# What pressure gives PtWSe4 (P2/m) the wanted volume per atom

Target for PtWSe4 (P2/m): a volume per atom of 22.839 Å³, within 0.050 Å³. I vary the pressure and calculate each setting with optB88-vdW in CP2K 2026.2. I can only run the calculations at 0, 0.5, 1 and 1.5 GPa.

Run 1, at 0.5 GPa, gives 22.501 Å³. The last result is too low, and pressure lowers the volume per atom. I therefore chose 0 GPa as the next setting. Result: 22.852 Å³. That is within the tolerance, so I stop here after two runs. For exactly 22.839 Å³, interpolation between the runs gives a setting of about 0.019 GPa.